Goal: among 10 crystals that contain lithium, find one with a maximum zone-centre phonon frequency without LO shift of 323.1 cm⁻¹ within 20.0 cm⁻¹. Each candidate is calculated in turn with PET-MAD-S 1.6+D3(BJ) using UPET.

The bulk modulus of each candidate is known from earlier calculations, as listed below.

| candidate | structure | bulk modulus (GPa) |
|---|---|---|
| LiBiCl4 | C2/m | 17.26 |
| NaLiHfMoO6 | R3 | 99.09 |
| LiIn3P2Te2 | P-4m2 | 42.16 |
| LiAsBr4 | R-3m | 36.91 |
| LiTiAlPd | F-43m | 118.60 |
| Li5Br2Cl3 | R-3m | 34.13 |
| Li3BiTe3 | R3c | 20.37 |
| LiWBiO6 | Imma | 98.77 |
| LiSbS2 | P-3m1 | 47.80 |
| LiAsCl6 | R-3 | 22.39 |

Earlier results for crystals that contain lithium show that those with a higher bulk modulus mostly have a higher maximum zone-centre phonon frequency without LO shift. This guides the choice.

For Li5Br2Cl3, the first candidate, the maximum zone-centre phonon frequency without LO shift is 393.9 cm⁻¹. With the value too high, LiAsCl6 is tried next for its lower bulk modulus of 22.39 GPa. Result: 323.6 cm⁻¹. With a result matching 323.1 cm⁻¹, this crystal is the one looked for. It took two runs.